### A hunt through crystals that contain carbon for a target density

The search is for one of 15 crystals that contain carbon with a density of 4.8 g/cm³, give or take 0.4 g/cm³. Each candidate is calculated in turn with PBE in the unnamed code.

Each candidate's mean atomic mass is known in advance, as the table shows:

```json
[
  {"candidate": "Ca2YFeC6N6", "structure": "Fm-3m", "mean atomic mass (u)": 24},
  {"candidate": "Nb2C3", "structure": "Pm-3m", "mean atomic mass (u)": 44},
  {"candidate": "V2AlC", "structure": "P6/mmm", "mean atomic mass (u)": 35},
  {"candidate": "Sb2C3", "structure": "P-3m1", "mean atomic mass (u)": 56},
  {"candidate": "Ta2C3", "structure": "P-3m1", "mean atomic mass (u)": 80},
  {"candidate": "NbC", "structure": "rock salt", "mean atomic mass (u)": 52},
  {"candidate": "W2C3", "structure": "Cmmm", "mean atomic mass (u)": 81},
  {"candidate": "NbRu3C", "structure": "Pm-3m", "mean atomic mass (u)": 82},
  {"candidate": "Si2C", "structure": "P-62m", "mean atomic mass (u)": 23},
  {"candidate": "TaAgC", "structure": "P4/mmm", "mean atomic mass (u)": 100},
  {"candidate": "Mg2C", "structure": "Fmmm", "mean atomic mass (u)": 20},
  {"candidate": "HfC", "structure": "P6/mmm", "mean atomic mass (u)": 95},
  {"candidate": "B6C", "structure": "P4/mmm", "mean atomic mass (u)": 11},
  {"candidate": "B3C2Br", "structure": "P4mm", "mean atomic mass (u)": 23},
  {"candidate": "Hf4C", "structure": "R-3m", "mean atomic mass (u)": 145}
]
```

Among crystals that contain carbon, a higher mean atomic mass has mostly gone together with a higher density in earlier results. That helps decide which candidate to try.

First up is Si2C, and its density is 3.4 g/cm³. Since the value falls short, we look for a higher mean atomic mass and choose V2AlC, with 35 u. Its result is 4.5 g/cm³. That settles it: this crystal is the one we were after.